The question for this part of the work was which of 10 crystals of space group I-4 reaches a band gap of 2.317 eV, within 0.100 eV. We answered it with LDA calculations in Quantum ESPRESSO 7.5, one candidate after another. All calculations start from structures that had previously been relaxed with PBEsol. We started from the known mean atomic mass of all candidates, given in the table below.

```
candidate   mean atomic mass (u)
YGaCu2S4                    51.7
ZrSiGePbO8                  43.9
LiSiBO4                     15.7
Li2AlGaTe4                  77.6
Cu2SnPbTe4                 120.4
Au2SnPbTe4                 153.8
GaTlCu2S4                   66.2
Al2GaInN4                   36.8
SrZrRuPbO6                  58.3
Zn5Te4Se                    91.6
```

For crystals of space group I-4, previous results indicate that the band gap tends to be smaller where the mean atomic mass is higher, and the choice of the next candidate followed this trend.

For GaTlCu2S4, the first candidate, the band gap turned out to be 0.000 eV.

As that fell short of the target, Al2GaInN4 followed, a crystal with a lower mean atomic mass (36.8 u), and it gave 2.070 eV.

Since the value lay below the target, the next candidate was LiSiBO4, which has a lower mean atomic mass of 15.7 u, and its calculation returned 6.447 eV.

Taken together, the results so far and the rule that guided the search place the wanted crystal at a mean atomic mass between 15.7 u and 36.8 u, yet none of the untried candidates falls in that range, so the search ends here without a match. The closest result was that of Al2GaInN4, at 2.070 eV.